Searching antimony-doped crystals for a given change in volume per atom

A crystal is sought among 10 antimony-doped crystals whose change in volume per atom lies within 0.1 % of 2.2 %. The candidates are calculated in turn with MACE-MPA-0+D3(BJ), run in MACE 0.3.16. Earlier calculations give the following values of distance to the site's neighbours for the candidates.

```
candidate    crystal structure                                                                defect  mean distance to neighbours (Å)
TiSnS4                   P-3m1                                            Sb-doped, cell of 24 atoms                           2.5991
Ga4TeSe2S                 P3m1                                            Sb-doped, cell of 32 atoms                           2.6018
ZnGeO3                     R-3                                            Sb-doped, cell of 40 atoms                           2.0065
ZrHfSeS3                  P3m1                                            Sb-doped, cell of 36 atoms                           2.9283
MgZnSe2                    R3m                                            Sb-doped, cell of 28 atoms                           2.8110
Si3GeO8                   Cmmm                                            Sb-doped, cell of 24 atoms                           1.9868
Ga2In2TeSe3               P3m1                                            Sb-doped, cell of 32 atoms                           2.7733
SnS2                 CdI2 type  Sb-doped, −1.6% biaxial strain in the (0001) plane, cell of 54 atoms                           2.5642
Si2Ge3SnN8                  Pm                                            Sb-doped, cell of 28 atoms                           1.9468
Si2GeN4                     Pm                                            Sb-doped, cell of 28 atoms                           1.9378
```

For antimony-doped crystals, earlier results suggest that a larger distance to the site's neighbours usually comes with a smaller change in volume per atom, so the choice follows that trend.

The calculation for Sb-doped ZrHfSeS3, the first candidate, gives a change in volume per atom of 0.1 %.

A candidate with a smaller distance to the site's neighbours should bring the value up. The next one is Sb-doped SnS2, whose distance to the site's neighbours is 2.5642 Å, and it gives 0.2 %.

The last value is too low. Choosing a smaller distance to the site's neighbours leads to Sb-doped ZnGeO3, with a distance to the site's neighbours of 2.0065 Å, which gives 2.2 %.

This crystal is the one sought, and the search ends.